The question is which of 8 crystals of space group I4/mmm has a formation energy of −0.44 eV/atom, within 0.04 eV/atom. The formation energy is calculated for one candidate at a time, with optB86b-vdW in VASP.

We already have the volume per atom of each candidate from earlier calculations. The values are as follows.

| candidate | volume per atom (Å³) |
|---|---|
| Sn4PbSe5 | 27.5 |
| Hf2TiC3 | 11.7 |
| Pt2Mo | 15.5 |
| Ti2VCN2 | 9.3 |
| Sn4PbTe5 | 32.6 |
| Sc3In2N5 | 11.9 |
| HfAl3 | 17.0 |
| TiAl3 | 15.7 |

Earlier results for crystals of space group I4/mmm show a pattern. Those with a larger volume per atom mostly have a higher formation energy. This guides our choice among them. First, Hf2TiC3 is calculated. Its formation energy is −0.99 eV/atom. The value lies below the target. So the next candidate should have a larger volume per atom. We take TiAl3, whose volume per atom is 15.7 Å³. The result is −0.42 eV/atom. This value is close enough to −0.44 eV/atom. The search is complete after two runs.